## Searching among crystals that contain selenium for a given effective hole mass

In this exercise, the effective hole mass of 10 crystals that contain selenium is calculated candidate by candidate with LDA in SIESTA, until one is found at 0.41 mₑ within 0.03 mₑ. The crystal structures used here had previously been relaxed with r2SCAN+D3(BJ).

The table below lists the band gap of the candidates, as obtained in earlier calculations.

| candidate | band gap (eV) |
|---|---|
| MoTeSe (R3m) | 0.68 |
| Ga2InSe3 (Cm) | 0.48 |
| WMoSe2S2 (Pm) | 0.81 |
| ZrHf3Se8 (P-1) | 0.36 |
| Sb4Se3S3 (Pmn2_1) | 0.88 |
| Ga3In3Te2Se4 (Cm) | 0.39 |
| SnSeS (Cm) | 0.67 |
| Ga7InSe7S (P3m1) | 0.74 |
| Hf2Se3S (Pm) | 0.45 |
| ZrHf4Se10 (C2/m) | 0.40 |

The choice is guided by a tendency seen in earlier results for crystals that contain selenium: a larger band gap mostly goes with a larger effective hole mass. For Sb4Se3S3, the first candidate, the effective hole mass is found to be 0.88 mₑ. Too high a value calls for a smaller band gap. The next candidate is SnSeS, at 0.67 eV, and it yields 0.42 mₑ. The result matches the target of 0.41 mₑ within the tolerance, so this is the crystal we were looking for.